Among 10 crystals of two elements, a crystal with a minimum direct gap of 2.224 eV, within 0.200 eV, is sought. Each minimum direct gap comes from a GLLB-SC calculation in GPAW, done one candidate after another. Relaxation of the structures had been done with PBE in advance.

The mean atomic mass of each candidate is already known and is listed below.

| candidate | structure | mean atomic mass (u) |
|---|---|---|
| TiO2 | P6_222 | 26.62 |
| Al4C3 | R-3m | 20.57 |
| Si5Ge | Imm2 | 35.51 |
| SiO2 | rutile | 20.03 |
| ZnSe2 | Pa-3 | 74.44 |
| CuCl | wurtzite | 49.50 |
| HfS2 | P4_2/nmc | 80.87 |
| CdS | wurtzite | 72.23 |
| SiGe | wurtzite | 50.36 |
| B6As | R-3m | 19.97 |

In earlier results for crystals of two elements, crystals with a higher mean atomic mass mostly show a smaller minimum direct gap, and the candidates are chosen accordingly. The search begins with SiO2, which gives 8.234 eV. Too high. Next comes HfS2, whose mean atomic mass is higher at 80.87 u, and it gives 1.788 eV. Drawing a straight line through the last two results points to a mean atomic mass of about 76.75 u. ZnSe2, with 74.44 u, is nearest among those left and gives 1.612 eV. The result for ZnSe2 moved away from the target, against the rule of thumb, so mean atomic mass is not all that counts. The search goes on. Since the result is too low, CdS is chosen for its lower mean atomic mass (72.23 u). It gives 2.327 eV. This matches the target of 2.224 eV within the tolerance, and after four runs the crystal sought has been found.